# Tuning the band gap of AlN (wurtzite) by biaxial strain in the (0001) plane

We want the biaxial strain in the (0001) plane at which AlN (wurtzite) has a band gap of 4.366 eV, with a tolerance of 0.020 eV. Each run is a PW91 calculation in FLEUR. The crystal structures were relaxed beforehand with a different method, PBEsol. The available settings are -2.25, -1.5, -0.75 and 0 %. Values between them cannot be run.

At -1.5 %, the first run gives 4.518 eV. Too high. A single run does not say which way to change the setting, so the next run is at -0.75 %. It gives 4.364 eV. This lies within the tolerance around the target, and the search is complete after two runs.